The task is to find, among 11 crystals that contain gallium, one with an effective electron mass within 0.010 mₑ of 0.120 mₑ. Each candidate requires a separate PW91 calculation in GPAW 26.7.0.

Values of band gap for the candidates, from earlier calculations:

| candidate | band gap (eV) |
|---|---|
| GaBP2 (P-4m2) | 0.32 |
| YAl3Ga2N6 (P3m1) | 2.08 |
| GaP (zinc blende) | 1.45 |
| MgZnGa4O8 (F-43m) | 2.64 |
| AlGaInP3 (Imm2) | 1.34 |
| Y2AlGaO6 (R-3) | 4.59 |
| GaInP2 (R3m) | 0.50 |
| Al2Ga4As5P (Cm) | 0.73 |
| GaInO3 (R-3) | 1.48 |
| Ga4As3P (P3m1) | 0.37 |
| GaAlN2 (R3m) | 2.47 |

The choice is guided by earlier results for crystals that contain gallium, in which a larger band gap was mostly accompanied by a larger effective electron mass.

Run 1: GaAlN2, 0.212 mₑ. The result exceeds the target. The next candidate has a smaller band gap: GaInO3 (1.48 eV), giving 0.167 mₑ. A linear estimate gives about 0.45 eV for the band gap required. Among the candidates not yet calculated, GaInP2 is closest at 0.50 eV. Its result is 0.059 mₑ. From a straight line through the two latest results, the band gap sought is about 1.05 eV, so AlGaInP3, whose band gap of 1.34 eV is nearest among those remaining, is calculated next. It gives 0.124 mₑ. The tolerance is met, and this crystal is the one looked for. The search took four runs.